Calculations with PBEsol in GPAW were used to determine at which strain along [001] under uniaxial stress the mean nearest-neighbour distance of PdPtSe4 (P2_1/c) comes to 2.4156 Å, within 0.0010 Å. Runs are available at -1.6, -0.8, 0, +0.8 and +1.6 % and at no other settings, which means the setting in question can only be one of these.

The search begins at 0 %, where the result is 2.4207 Å. It is known that stretching a crystal usually moves its atoms apart. With the current value too high, this pointed the search toward -0.8 %, and the run there gave 2.4151 Å. This satisfies the tolerance, and the search is complete.